Question: which of the 12 crystals that contain selenium reaches a Debye temperature of 251 K, within 6 K? It is answered by calculating one candidate at a time with rVV10 in the unnamed code. Each candidate's mean atomic mass is listed here:

```
candidate         mean atomic mass (u)
ZrSe2 (P2_1/c)                    83.1
Ge4SeS3 (R3m)                     58.2
Sc2Se3 (Pnma)                     65.4
Sb4Te4SeS (P2/m)                 110.8
PdSe2 (Pa-3)                      88.1
Te5Se (C2)                       119.5
ZrSe2 (I4_1/amd)                  83.1
MoSe2 (Pa-3)                      84.6
GeSe (rock salt)                  75.8
TeSe5 (C2)                        87.1
PdSe2 (Pbca)                      88.1
Ge2SeS (Pm)                       64.1
```

To choose the next candidate, use the trend seen earlier for crystals that contain selenium: those with a higher mean atomic mass mostly have a lower Debye temperature. First comes GeSe. Its Debye temperature is 321 K. That is too high, so a crystal with a higher mean atomic mass comes next: PdSe2 (Pa-3), with a mean atomic mass of 88.1 u. It gives 191 K. The result lies below the target, so ZrSe2 (P2_1/c), whose mean atomic mass is lower at 83.1 u, is tried. It gives 253 K. Here the crystal meets the target of 251 K, and no further candidates need checking.